**BN (sheet): locating a target electron affinity as a function of share of N replaced by C**

For BN (sheet), the share of N replaced by C yielding an electron affinity of 5.08 eV to within 0.10 eV is sought. PBE calculations with VASP are used for this purpose. No settings other than 0, 6.25, 11.11 and 25 % were available for the calculations.

An initial run at 0 % yields 1.16 eV.
The value from the first run at an extreme setting was found to be too low, which left settings on one side only. 6.25 % was taken next and gave 4.85 eV.
Since the target has not yet been reached, the setting is moved further in the same direction to 25 %, where 5.15 eV is obtained.
The search is concluded at 25 %, where 5.15 eV meets the target. Three runs were performed in total.